Finding the biaxial strain in the (010) plane that gives AlGaIn4Sb4As2 (Cm) the wanted strain normal to the plane

The aim here is to find the biaxial strain in the (010) plane at which AlGaIn4Sb4As2 (Cm) has a strain normal to the plane of 0.7 %, within 0.1 %. The calculations use PET-MAD-S 1.6 in UPET. Keep in mind that results exist only at -1, -0.5, +0.5 and +1 %.

At +1 %, the first result is -0.7 %.
The value so far is too low. Since a crystal that is stretched in a plane usually gets thinner across it, the next setting to try is -0.5 %, which gives 0.3 %.
The last two points, joined by a straight line, hit the target at about -1.10 %. At -1 %, the nearest setting on offer, the result is 0.7 %.
That result is within the tolerance, which ends the search.